We have 16 crystals that contain sulfur. We want one with a volume per atom of 10.9 Å³, give or take 0.8 Å³. Each candidate is calculated separately with r2SCAN in VASP 6.6.1. Before any run, we have the mean atomic mass of each candidate. It is listed below.

```
candidate    structure  mean atomic mass (u)
La3AgSiS7         P6_3                  64.8
Sr2CuSO6          I4/m                  36.7
Cd2TeS          Pmn2_1                  96.1
Cd2SnS3         P2_1/m                  73.3
Mg5PbTeSe4S         Cm                  67.0
ZnPb3Se2S2          Cm                 113.6
KPH2SO3             Cm                  19.0
CsInMoS4         F-43m                  67.4
Cd6TeSe3S2        P3m1                  91.9
Zn2GaAgS4       Pmn2_1                  54.6
PtSnSeS3          Ima2                  81.5
HfSnS4              Pc                  70.9
AlInCdTe2S2         C2                  81.9
Cd6Te5S          P-4m2                 112.0
Mg4TeSe2S           Cm                  51.9
Zr3HfSn4S16       P2/m                  60.0
```

We can lean on earlier results for crystals that contain sulfur. In those, the volume per atom is mostly larger where the mean atomic mass is higher. So we pick candidates with that in mind.

First up is Cd6Te5S, which gives 33.4 Å³. Above target. We go to Zn2GaAgS4, with its lower mean atomic mass of 54.6 u, and get 20.5 Å³. Too high. We move to Sr2CuSO6, whose mean atomic mass is lower at 36.7 u. That gives 11.0 Å³. That is close enough to the target. This crystal is the one, and it took three runs to find.